We searched 10 crystals that contain carbon for a Young's modulus of 272.29 GPa within 10.00 GPa, running PET-OMat-S in UPET on one candidate at a time. Values of formation energy for all candidates were already available from earlier calculations:

<table>
<tr><th>candidate</th><th>structure</th><th>formation energy (eV/atom)</th></tr>
<tr><td>TaSiC2</td><td>R3m</td><td>0.0640</td></tr>
<tr><td>TiTa5C3N3</td><td>Imm2</td><td>−0.7630</td></tr>
<tr><td>NbWMoC3</td><td>P-6m2</td><td>−0.2056</td></tr>
<tr><td>TiWC</td><td>Pna2_1</td><td>−0.4758</td></tr>
<tr><td>TaAl2C2</td><td>P6_3/mmc</td><td>−0.1632</td></tr>
<tr><td>Fe6GeSnC2</td><td>P4/mmm</td><td>0.0018</td></tr>
<tr><td>Co6GeSnC2</td><td>P4/mmm</td><td>−0.0011</td></tr>
<tr><td>SiGe5C2</td><td>P-42m</td><td>0.4947</td></tr>
<tr><td>Ta2NbCN2</td><td>Amm2</td><td>−0.8858</td></tr>
<tr><td>Ta2Mo4CN5</td><td>P3m1</td><td>−0.5433</td></tr>
</table>

For crystals that contain carbon, a higher formation energy had mostly come with a lower Young's modulus in earlier results, so the search followed that trend.

We started with TaSiC2, which gave 230.16 GPa. Too low: the next choice was Fe6GeSnC2, whose formation energy was lower at 0.0018 eV/atom. The result was 277.70 GPa. This was the crystal the search had been looking for, found after two runs.